Which biaxial strain in the (001) plane gives YAlGa2N4 (Pm) the wanted density

PET-OMat-S calculations in UPET 0.3.1 are used to find the biaxial strain in the (001) plane that gives YAlGa2N4 (Pm) a density of 5.072 g/cm³. A result within 0.007 g/cm³ counts as a match. Calculations can be run at -2.4, -1.6, -0.8 and 0 % and at no other settings.

The first run, at -0.8 %, gives 5.023 g/cm³. The value so far is too low. It is known that stretching a crystal usually lowers its density. The next setting is therefore -2.4 %. It gives 5.116 g/cm³.

By a straight line through the last two results, the target lies at about -1.64 %. -1.6 % is the nearest setting that can be used. It gives 5.069 g/cm³. This is within the tolerance of the target. The search ends.